Sought here is a crystal among 13 crystals that contain hafnium with a formation energy of -1.84 eV/atom, within 0.10 eV/atom. Values come from PBEsol in CP2K, one candidate at a time. Known values of the mean nearest-neighbour distance, from earlier calculations, for each candidate:

| candidate | mean nearest-neighbour distance (Å) |
|---|---|
| ZrHf2PC (R3m) | 2.387 |
| Sr2HfTiO6 (Pmm2) | 2.099 |
| HfSiO4 (I4_1md) | 1.813 |
| ZrHfO4 (C2/m) | 2.050 |
| SrHfO3 (cubic perovskite) | 2.213 |
| Hf2SiPbO8 (I-4m2) | 1.892 |
| HfO2 (Pbca) | 2.069 |
| BaSc2HfO6 (P4/mmm) | 2.129 |
| HfNb3Si4 (Pmmn) | 2.606 |
| ZrHf2TaN4 (R-3m) | 2.218 |
| BaHf2PbO6 (Pmm2) | 2.197 |
| SrHfO3 (Pnma) | 2.160 |
| KHf2BiO6 (I-42m) | 2.170 |

For crystals that contain hafnium, a larger mean nearest-neighbour distance has mostly gone with a higher formation energy in earlier results. The choice is guided by that.

The first candidate is SrHfO3 (Pnma), and its formation energy comes out as -3.54 eV/atom. Too low. Turning to a larger mean nearest-neighbour distance, the next candidate is ZrHf2PC (2.387 Å), which gives -0.86 eV/atom. From the last two results, a straight line points to a mean nearest-neighbour distance near 2.304 Å. Running ZrHf2TaN4, at 2.218 Å, gives -1.88 eV/atom. That matches the target of -1.84 eV/atom, so this is the crystal the search was looking for. Total: three runs.